Search for the thickness of a film with (010) faces that brings the band gap of MgGeN2 (Pna2_1) to 2.163 eV, within 0.010 eV. The values are calculated with PBEsol in Quantum ESPRESSO. Only the following settings are available: 6.6, 9.9, 13.2 and 16.6 Å.

Start at 16.6 Å. Result: 2.263 eV.

The first run used a setting at one end of the range. Its result was too high. Only settings on one side remain. The next run uses 13.2 Å and gives 2.233 eV.

The value moved toward the target but did not reach it. A run further on, at 6.6 Å, gives 2.039 eV.

The target falls between the runs at 6.6 Å and 13.2 Å. Next: 9.9 Å, with 2.169 eV.

The target was 2.163 eV. This result is within the tolerance, so the search ends.

Below is every run from the text above, in the order of calculation.

| thickness (Å) | band gap (eV) |
|---|---|
| 16.6 | 2.263 |
| 13.2 | 2.233 |
| 6.6 | 2.039 |
| 9.9 | 2.169 |